**How the strain along [100] under uniaxial stress must be set to reach the wanted band gap in SiO2 (rutile)**

The band gap of SiO2 (rutile) is to be brought to 8.018 eV, within 0.008 eV, by choosing the strain along [100] under uniaxial stress. Each run is a B3LYP calculation in VASP. All structures were first relaxed using PBEsol. The runs are restricted to -1, 0, +1 and +2 %, and no other settings are available.

We start at 0 % and obtain 7.960 eV. This is too low, and one run does not show which way to go, so a second run is made at -1 %. It gives 8.023 eV. The result agrees with the target of 8.018 eV within the tolerance, so no further runs are needed. Exactly 8.018 eV corresponds, by interpolation, to about -0.92 %.